This search looks for the share of Mg replaced by Ca that gives MgHgO2 (R-3m) a lattice parameter c of 18.38 Å, within 0.03 Å. All runs use HSE06 in the unnamed code. The available settings are 0, 33.3, 66.7 and 100 %. No others can be run.

Starting point: 100 %. Result: 18.65 Å. An extreme setting was used for the first run. The value it gave was too high. The search can only move one way from there. 66.7 % came next. It gave 18.37 Å. This lies within the tolerance. The search ends.